This problem asks for the pressure that brings the lattice parameter c of GaInAsP (Pmm2) to 5.7841 Å, within 0.0030 Å. Each run is a PBEsol calculation in Quantum ESPRESSO 7.5. Only the settings 0, 0.5, 1 and 2 GPa are available for the runs.

The search begins at 0 GPa, where the result is 5.7961 Å.

It is known that pressure usually shortens the lattice parameters. As the value so far is too high, the next setting lies on the side this indicates, and the run at 1 GPa gives 5.7699 Å.

Taking the last two runs and assuming a straight line, the target is expected near 0.46 GPa. The nearest possible setting is 0.5 GPa, and it gives 5.7829 Å.

This is within the tolerance, and the search ends here.

The following table records each of the runs described above, in the order in which they were made.

```
pressure (GPa)   c (Å)
0               5.7961
1               5.7699
0.5             5.7829
```